# Mg4ZnCdO6 (Pm): finding the biaxial strain in the (001) plane that gives the wanted density

We calculate the density of Mg4ZnCdO6 (Pm) with MACE-MPA-0 in MACE at several values of the biaxial strain in the (001) plane, and stop when it reaches 5.001 g/cm³ within 0.007 g/cm³. At present the workflow accepts just the settings -1, -0.5, 0, +0.5 and +1 %.

The first result is 4.931 g/cm³, at 0 %. The result so far is too low. Since stretching a crystal usually lowers its density, the search moves to −0.5 %, which gives 4.966 g/cm³. A linear estimate from the last two runs puts the target near −1.00 %. We run the nearest available setting, −1 %, and get 5.002 g/cm³. This falls within the tolerance, which completes the search in three runs.